We ask at which strain along [0001] under uniaxial stress the uniaxial stress of Hf3Nb3Al2C4 (P-3m1) reaches 4.1 GPa, within 0.4 GPa, and answer with PBE calculations in GPAW. Runs are available at -1.5, -0.75, +0.75 and +1.5 % and at no other setting.

The search begins at −1.5 %, which gives −4.0 GPa. It is known that more stretching needs more tensile stress. As the present result is too low, the search continues with −0.75 % and finds −2.0 GPa.

The linear estimate from the last two runs points to about +1.54 %, so we run at +1.5 %, the closest available setting. It yields 4.0 GPa. This is within the tolerance, so the search ends.